The task is to find the biaxial strain in the (001) plane at which CuAg2C3S3N3 (Cm) has a density of 3.053 g/cm³, to within 0.009 g/cm³. The calculations use PBEsol in the unnamed code. Only 0, +1.2, +2.4 and +3.6 % can be chosen as settings for a run.

Our first calculation is at 0 %. It gives 3.172 g/cm³. The value so far is too high. Since stretching a crystal usually lowers its density, the next run uses +2.4 %, which gives 3.054 g/cm³. That is within the tolerance, and the search ends here.